To find the strain along [100] under uniaxial stress that gives WSi2 (I4/mmm) a volume per atom of 13.41 Å³ (within 0.01 Å³), we ran a series of WC calculations in GPAW 26.7.0. Only the settings -2.25, -1.5, -0.75 and 0 % can be used here, so any value in between has to be judged from these runs.

The first run, at 0 %, gives 13.47 Å³. The current value is too high, and stretching a crystal usually gives it more volume. This points to -1.5 % as the next setting. The run gives 13.35 Å³.

A straight line through the last two runs reaches the target at about -0.75 %. The nearest available setting is -0.75 %, which gives 13.41 Å³. That result is close enough to the target, and the search ends.

The runs described above are listed here in the order in which they were carried out.

```
strain (%)  volume per atom (Å³)
0                          13.47
-1.5                       13.35
-0.75                      13.41
```